Finding the pressure that gives SrTiO3 (cubic perovskite) a chosen mean nearest-neighbour distance

The aim is to find the pressure at which the mean nearest-neighbour distance of SrTiO3 (cubic perovskite) reaches 2.1049 Å, within 0.0030 Å. Calculations with PBE in VASP 6.6.1 are used to answer this. At settings other than 0, 4, 8, 12 and 16 GPa, no runs could be done.

The first run, at 0 GPa, gives 2.1338 Å.

Up to this point the value was too high. It is known that pressure usually brings the atoms closer together, so the search moved to 4 GPa and obtained 2.1179 Å.

From a straight line through the last two runs, the target should be reached near 7.3 GPa. The run at 8 GPa, the nearest available setting, gives 2.1035 Å.

This meets the target within the tolerance, which ended the search.